## Searching crystals of space group R32 that contain sulfur for a target density

Target: a density of 4.00 g/cm³, within 0.20 g/cm³, among 12 crystals of space group R32 that contain sulfur. Candidates are computed one by one using MACE-MPA-0 in MACE 0.3.16. The mean atomic mass is already known for all candidates:

```
candidate  mean atomic mass (u)
Ni3S2                     48.04
AlInS3                    47.60
RbLiNb2S6                 47.06
SrAl2B2S7                 32.30
SrGeS3                    51.29
ZrHf2S3                   90.73
Zr2HfS3                   76.19
Sc2PbB2S7                 45.26
LuYS3                     72.01
NaLiNb2S6                 40.81
CsLiNb2S6                 51.80
KLiNb2S6                  42.42
```

Earlier results for crystals of space group R32 that contain sulfur show that those with a higher mean atomic mass mostly have a higher density, which guides the choice.

We start with ZrHf2S3, which gives 8.70 g/cm³.

Too high. Next is SrGeS3, with the lower mean atomic mass of 51.29 u, giving 3.53 g/cm³.

The last two results, joined by a straight line, suggest a mean atomic mass of roughly 54.88 u. The remaining candidate nearest to it, CsLiNb2S6 at 51.80 u, yields 3.83 g/cm³.

The search ends with CsLiNb2S6: 3.83 g/cm³, after three runs.